### The biaxial strain in the (001) plane at which TiCu (P4/nmm) reaches a chosen mean nearest-neighbour distance

The task is to find the biaxial strain in the (001) plane at which the mean nearest-neighbour distance of TiCu (P4/nmm) reaches 2.6208 Å, within 0.0020 Å. We answer it with PBE calculations in SIESTA. Here the available settings are 0, +1, +2 and +3 %, and results exist for no others.

The first run, at 0 %, gives 2.5978 Å. We know that stretching a crystal usually moves its atoms apart. With the value so far too low, this tells us to continue with +2 %, and that run yields 2.6213 Å. Since this lies within the tolerance of the target value, we stop here, having made two runs in total.